## Which of the crystals of the WC type has the desired volume per atom?

Which of the 11 crystals of the WC type has a volume per atom within 0.40 Å³ of 14.19 Å³? I calculated the candidates in turn with HSE06, using the unnamed plane-wave code.

Below, the candidates are listed with their mean atomic mass, known in advance.

```json
[
  {"candidate": "NbC", "mean atomic mass (u)": 52},
  {"candidate": "HfSe", "mean atomic mass (u)": 129},
  {"candidate": "MoP", "mean atomic mass (u)": 63},
  {"candidate": "ZrSe", "mean atomic mass (u)": 85},
  {"candidate": "NbAs", "mean atomic mass (u)": 84},
  {"candidate": "VSe", "mean atomic mass (u)": 65},
  {"candidate": "MoAs", "mean atomic mass (u)": 85},
  {"candidate": "AgPt", "mean atomic mass (u)": 151},
  {"candidate": "TiC", "mean atomic mass (u)": 30},
  {"candidate": "MoN", "mean atomic mass (u)": 55},
  {"candidate": "YTe", "mean atomic mass (u)": 108}
]
```

Earlier results for crystals of the WC type show that those with a higher mean atomic mass mostly also have a larger volume per atom, and this is used to guide the choice of candidates.

1. Starting with ZrSe, the result is 19.74 Å³.
2. Since the result is above the target, I chose a crystal with a lower mean atomic mass, namely NbC (52 u), which gave 11.40 Å³.
3. A linear estimate from the last two results points to a mean atomic mass near 63 u. The closest remaining candidate is MoP, at 63 u, which gives 14.08 Å³.

That matches the target of 14.19 Å³, so this crystal is the one looked for.